PBEsol calculations with GPAW locate the biaxial strain in the (010) plane giving Al4NiPt2Ru (Cmmm) a strain normal to the plane of -1.368 % (tolerance 0.300 %). Calculations are available only at -2, -1, +1 and +2 %.

The first run, at -1 %, gives 1.373 %.
With the value too high, the next step follows from physics: a crystal that is stretched in a plane usually gets thinner across it. Hence +1 %, giving -1.532 %.
With this result within tolerance, the search for -1.368 % ends.